The task is to find which of 14 crystals of space group I4/m has a maximum atomic spin moment of 0.98 μB, within 0.20 μB. Single-candidate runs with PBE+U in VASP are used. For each candidate, the volume per atom from earlier calculations is as follows.

```
candidate  volume per atom (Å³)
CaEu4O5                   16.65
EuCu8Si4                  15.46
Sr2TaVO6                  12.90
RbK2NiF6                  17.70
Sr2VFeO6                  12.02
InTlCo6O8                 13.05
MnRuPb2O6                 12.75
Sr2NiMoO6                 12.56
SrV2TlF11                 14.94
SrLiV2F11                 11.26
Sr2NiWO6                  12.78
Ca2NiReO6                 11.77
CsMn4O8                   11.96
GdTl9S6                   29.85
```

The selection uses a trend seen in earlier results for crystals of space group I4/m: a larger volume per atom mostly comes with a larger maximum atomic spin moment.

Starting with Sr2NiWO6 gives 1.80 μB. Above target, so the next choice is Ca2NiReO6, with a smaller volume per atom of 11.77 Å³. It yields 1.80 μB. Too high. Moving to a smaller volume per atom, SrLiV2F11 (11.26 Å³) is calculated next and gives 1.03 μB. This crystal satisfies the tolerance for the target value 0.98 μB, which ends the search after three runs.